# Finding a crystal with a set band gap among crystals that contain arsenic

The task is to find, among 12 crystals that contain arsenic, one whose band gap is 0.446 eV, within 0.100 eV. Candidates are calculated one after another with HSE06 in VASP 6.6.1. Before these calculations, the structures were relaxed with PBE. Here are the candidates with their known mean atomic masses:

| candidate | structure | mean atomic mass (u) |
|---|---|---|
| Ga2AsP | P3m1 | 61 |
| MgSn5As4 | P-42m | 92 |
| TaAs | NiAs type | 128 |
| Zn2PbAsP | P4mm | 89 |
| AlSbAsP | P3m1 | 64 |
| AlInAs2 | F-43m | 73 |
| Al2Ga2Sb3As | R3m | 79 |
| Ga5As4P | I-4m2 | 68 |
| Al2Ga2SbAs3 | Pm | 67 |
| Zn2As2O7 | C2/m | 36 |
| Cs2CuAsCl6 | Fm-3m | 62 |
| BiSbAsPO10 | P1 | 43 |

For crystals that contain arsenic, earlier results show that the band gap is mostly smaller where the mean atomic mass is higher. We let this guide the search.

The calculation for TaAs, our first candidate, gives a band gap of 0.000 eV. Because the result is too low, MgSn5As4 is calculated next. Its mean atomic mass of 92 u is lower, and it yields 0.000 eV. That's too low, so next is a crystal with a lower mean atomic mass: Al2Ga2Sb3As, at 79 u. It gives 0.964 eV. From the last two results, a linear estimate places the target at a mean atomic mass of about 86 u. Among the candidates left, Zn2PbAsP with 89 u is nearest. It gives 0.379 eV. The value is within the tolerance, so the search ends with this crystal after four runs.